At which biaxial strain in the (001) plane does HfTi2GeO8 (Pmm2) attain an effective hole mass of 2.16 mₑ, to within 0.01 mₑ? This was determined from rev-vdW-DF2 calculations performed with CP2K. These calculations were performed on structures relaxed earlier with r2SCAN+rVV10. Calculations are available only at the following settings: -3, -2, -1 and 0 %.

An initial calculation at 0 % yields 2.01 mₑ. A value below the target at the limiting setting restricted the search to the settings on the opposite side. Accordingly, -1 % was chosen for the second run, and it gave 2.06 mₑ. The straight line through the last two points meets the target at roughly -3.0 %. We therefore ran -3 %, the nearest available setting, and obtained 2.29 mₑ. A linear estimate from the last two results places the target near -1.9 %. At the closest available setting, -2 %, we obtain 2.16 mₑ. The result is within the tolerance, so no further runs were required.